Among 16 crystals that contain carbon, a crystal with a bulk modulus within 9 GPa of 95 GPa is sought. Each candidate is calculated in turn with PET-OMat-S, using UPET. For each candidate, the formation energy from earlier calculations is given in the table.

```json
[
  {"candidate": "Ti4CN2", "structure": "I4/mmm", "formation energy (eV/atom)": -1.355},
  {"candidate": "Hf4C3N", "structure": "Pm-3m", "formation energy (eV/atom)": -1.267},
  {"candidate": "YNbC2", "structure": "R-3m", "formation energy (eV/atom)": -0.464},
  {"candidate": "Na4PdPtC4", "structure": "P-3m1", "formation energy (eV/atom)": -0.064},
  {"candidate": "Si3GeC2", "structure": "C222_1", "formation energy (eV/atom)": 0.159},
  {"candidate": "Ta3Nb5C8", "structure": "P3m1", "formation energy (eV/atom)": -0.175},
  {"candidate": "Sn6C5", "structure": "C2/m", "formation energy (eV/atom)": 1.173},
  {"candidate": "Co4C", "structure": "Pm-3m", "formation energy (eV/atom)": 0.187},
  {"candidate": "Ta4Nb3C7", "structure": "R-3m", "formation energy (eV/atom)": -0.592},
  {"candidate": "NbAlSiC", "structure": "P-3m1", "formation energy (eV/atom)": -0.003},
  {"candidate": "Zr5C2N3", "structure": "P-6m2", "formation energy (eV/atom)": -0.922},
  {"candidate": "Y2Sc6CN", "structure": "Fm-3m", "formation energy (eV/atom)": -0.329},
  {"candidate": "Co3C", "structure": "R-3c", "formation energy (eV/atom)": 0.116},
  {"candidate": "Ti2Ta3C5", "structure": "C2/m", "formation energy (eV/atom)": -0.798},
  {"candidate": "Si3Ge2Pb3C4", "structure": "Cm", "formation energy (eV/atom)": 0.706},
  {"candidate": "YAg2B2C", "structure": "I4/mmm", "formation energy (eV/atom)": -0.063}
]
```

Among crystals that contain carbon, a higher formation energy has mostly gone with a lower bulk modulus in earlier results, and the search uses this as a guide.

A first calculation for Hf4C3N gives 246 GPa. Above the target, the search moves to a higher formation energy and takes NbAlSiC (−0.003 eV/atom). This gives 132 GPa. Joining the last two results by a straight line gives about 0.407 eV/atom as the formation energy for the target. Co4C, with 0.187 eV/atom, is nearest among those left and gives 216 GPa. Against the rule of thumb, the value for Co4C departs from the target. The formation energy is therefore only a partial guide, and the search continues. Being above the target, this calls for a higher formation energy. Sn6C5, at 1.173 eV/atom, gives 90 GPa. This result lies within the tolerance, so this crystal is the one looked for.